Finding the thickness of a film with (001) faces that sets the mean nearest-neighbour distance of LaMg2Ni (Cmcm)

We ask at which thickness of a film with (001) faces the mean nearest-neighbour distance of LaMg2Ni (Cmcm) reaches 2.69 Å, within 0.01 Å. PBEsol calculations in Quantum ESPRESSO answer this. Calculations are available only at 4.1, 8.2, 12.4 and 16.5 Å.

The first run, at 16.5 Å, gives 2.74 Å. The search began at an end of the available settings. That result exceeds the target. The next candidate is 8.2 Å, on the only side left. It yields 2.72 Å. The value moved the right way but not far enough. Going on to 4.1 Å gives 2.69 Å. This value is close enough to 2.69 Å. The search is complete after three runs.